# Locating a crystal with a chosen isotopically pure lattice thermal conductivity at 300 K among crystals of space group Amm2

We look for a crystal among 15 crystals of space group Amm2 whose isotopically pure lattice thermal conductivity at 300 K is 79 W/(m K), to within 3 W/(m K). Each candidate is calculated separately with r2SCAN, using the unnamed plane-wave code. For every candidate, the mean atomic mass is known beforehand. It is given in the following table.

| candidate | mean atomic mass (u) |
|---|---|
| Al2Ga2SbAs3 | 67 |
| Al4Sb3As | 69 |
| Ga4SbAs3 | 78 |
| Al3InN4 | 31 |
| MgZnCd2Se4 | 79 |
| Al3InAs4 | 62 |
| AlGa2InAs4 | 73 |
| In4SbAs3 | 101 |
| Si7Ge | 34 |
| Al2In2SbAs3 | 79 |
| Al2In2As3P | 67 |
| Al2In2BiAs3 | 90 |
| Al4SbAs3 | 57 |
| MgZnCd2Te4 | 103 |
| MgZnCd2O4 | 47 |

The choice is guided by earlier results for crystals of space group Amm2. In those, crystals with a higher mean atomic mass mostly show a lower isotopically pure lattice thermal conductivity at 300 K. We start with In4SbAs3 and obtain an isotopically pure lattice thermal conductivity at 300 K of 14 W/(m K). The value falls short of the target. A candidate with a lower mean atomic mass is MgZnCd2O4 (47 u), and its result is 17 W/(m K). Too low. The next candidate should have a lower mean atomic mass, so we take Al3InN4, whose mean atomic mass is 31 u. Result: 83 W/(m K). Joining the two latest results by a straight line, we expect the target near a mean atomic mass of 32 u. We take Si7Ge, whose mean atomic mass of 34 u is nearest, and obtain 80 W/(m K). This value matches the target of 79 W/(m K), so the crystal is the one sought, and we stop here.